For TiN (rock salt), the mean nearest-neighbour distance should come to 2.1086 Å, within 0.0006 Å. Calculations with PBEsol in the unnamed plane-wave code determine the strain along [111] under uniaxial stress needed. Calculations are available only at the following settings: 0, +0.8, +1.6 and +2.4 %.

At 0 %, the result is 2.1020 Å.

The value so far is too low. Since stretching a crystal usually moves its atoms apart, the next run moves to +0.8 %, which gives 2.1047 Å.

The linear estimate from the last two runs is about +1.96 %. We take +1.6 %, the nearest setting available, and obtain 2.1075 Å.

The last step did not go far enough. At +2.4 % the result is 2.1105 Å.

Between the neighbouring settings +1.6 % and +2.4 % the result passes the target value of 2.1086 Å, but neither lies within the tolerance. The best available setting is +1.6 %, which gives 2.1075 Å. Interpolating linearly puts the target at about +1.89 %.